At which share of Sn replaced by Ti does the density of SnO2 (I4_1/amd) reach 4.004 g/cm³, within 0.100 g/cm³? To answer this, we ran PBE calculations in the unnamed plane-wave code. Runs exist for 0, 25, 50, 75 and 100 % and for no other settings.

The search begins at 100 %, with a result of 3.789 g/cm³. At the end of the range, the first run gave a value that is too low. That leaves settings on one side only. Next is 75 %, which gives 4.366 g/cm³. Between the neighbouring settings 75 % and 100 % the result passes the target of 4.004 g/cm³, but both miss it by more than the tolerance. So no setting fits. The closest one is 100 %, with 3.789 g/cm³, and a straight line between the two results crosses the target at about 91 %.